Which of 11 crystals that contain copper has an elastic constant C12 of 95 GPa, within 3 GPa? The elastic constant C12 is calculated with PBEsol in the unnamed plane-wave code, one candidate at a time.

From earlier calculations, the formation energy is known for every candidate:

| candidate | structure | formation energy (eV/atom) |
|---|---|---|
| NiCuRu | P3m1 | 0.18 |
| Zn2CuAg | P4/mmm | -0.08 |
| Sr2Cu2SeSF2 | P4mm | -2.09 |
| Ti2Al2NiCu2Pt | P-4m2 | -0.61 |
| CuAu2Sn3 | P-3m1 | -0.18 |
| Zn2CdCu | P4/mmm | 0.01 |
| Cu3SbTe4 | I-42m | -0.01 |
| Cu6TeSeS4 | P3m1 | -0.16 |
| BeCu2GeTe4 | I-4 | -0.13 |
| TaCu3S4 | P-43m | -0.63 |
| InCu2BSe4 | I-4 | -0.24 |

Earlier results for crystals that contain copper show that those with a higher formation energy mostly have a higher elastic constant C12, and this guides the choice.

For the first candidate, Cu3SbTe4, the result is 50 GPa. NiCuRu follows, as its formation energy of 0.18 eV/atom is higher and the last result was too low. The result is 173 GPa. The last two results, joined by a straight line, suggest a formation energy near 0.06 eV/atom. Next is Zn2CdCu (0.01 eV/atom), the closest remaining, with 97 GPa. This matches the target of 95 GPa within the tolerance, and after three runs the crystal sought has been found.